**On the pressure required for a given minimum direct gap of Al2O3 (C2/m)**

The aim is to find the pressure at which the minimum direct gap of Al2O3 (C2/m) equals 4.97 eV, within a tolerance of 0.02 eV. The calculations use PBEsol in GPAW. The set of settings at which calculations were possible is limited to 0, 2.5, 5, 7.5 and 10 GPa.

The starting point is 0 GPa, for which the calculation returns 4.74 eV. A value that is too low at an extreme setting leaves only one direction open. Accordingly, 5 GPa was examined next, and it gave 4.98 eV. The result is therefore within the tolerance, and the search concludes.